The goal is the share of Ba replaced by Sr that brings the mean nearest-neighbour distance of BaTiO3 (cubic perovskite) to 2.166 Å, within 0.002 Å. We calculate with rigid-ion Morse in LAMMPS. The data set contains runs at 0, 33.3, 66.7 and 100 % only.

The first run, at 33.3 %, gives 2.149 Å. Since the value is too low and one run gives no direction, the next run goes to 66.7 %. It returns 2.133 Å. The value moves away from the target. We switch direction and run at 0 %, which yields 2.167 Å. This lies within the tolerance, so the search stops. Interpolated between the runs, exactly 2.166 Å corresponds to about 1.8 %.

The table below lists every run described above, in the order we made them.

```json
[
  {"share replaced (%)": 33.3, "mean nearest-neighbour distance (Å)": 2.149},
  {"share replaced (%)": 66.7, "mean nearest-neighbour distance (Å)": 2.133},
  {"share replaced (%)": 0, "mean nearest-neighbour distance (Å)": 2.167}
]
```